This search finds the pressure for which the volume per atom of In3Ni2 (P-3m1) equals 16.2 Å³ within 0.1 Å³. Calculations: PBEsol, GPAW. We can only run the calculations at 0, 4, 8 and 16 GPa.

First run: 0 GPa, giving 17.2 Å³.

The current value is too high, and pressure lowers the volume per atom. We therefore try 8 GPa and get 16.2 Å³.

This lies within the tolerance of the target. The search took two runs.